**Finding the share of Sb replaced by Bi at which InSb (zinc blende) has the desired lattice parameter a**

This search concerns InSb (zinc blende): which share of Sb replaced by Bi brings its lattice parameter a to 6.7651 Å, within 0.0100 Å? Each run is a calculation with r2SCAN in VASP 6.6.1. Only the settings 0, 25, 50, 75 and 100 % are available for runs.

Starting at 75 %, the result is 6.7075 Å. The value is too low, but a single run does not indicate the direction. A second run at 25 % gives 6.6073 Å. Going the other way, to 100 %, gives 6.7582 Å. The target is 6.7651 Å, and this result falls within the tolerance. The search ends after three runs.